Finding the share of O replaced by Se that gives Cu2O (Pn-3m) a target density

Question: at which share of O replaced by Se does the density of Cu2O (Pn-3m) reach 6.255 g/cm³, within 0.060 g/cm³? Calculations with vdW-DF3-opt1 in Quantum ESPRESSO answer it. We can run at 0, 25, 50, 75 and 100 % only.

Starting at 100 % gives 5.014 g/cm³. The opening run took the outermost setting and fell short of the target. This leaves a single direction open. Moving to 50 % gives 5.667 g/cm³.

A straight line through the two latest runs hits the target at about 5 %. At 0 %, the nearest available setting, the result is 6.253 g/cm³. That is close enough to the target of 6.255 g/cm³, and the search stops after three runs.